Al2BAs3 (P3m1): finding the thickness of a film with (11-20) faces that gives the wanted mean nearest-neighbour distance

At what thickness of a film with (11-20) faces does the mean nearest-neighbour distance of Al2BAs3 (P3m1) reach 2.240 Å, within 0.001 Å? We answer this with PET-MAD-S 1.6 calculations in UPET. Only a fixed set of settings can be run: 3.8, 5.7, 7.6 and 9.5 Å.

At 9.5 Å, the first run gives 2.242 Å. The first run sat at one end of the settings, and the value was too high. There is nowhere to go but the other way. So the next run uses 7.6 Å, which gives 2.239 Å. That falls within the tolerance. We are done after two runs.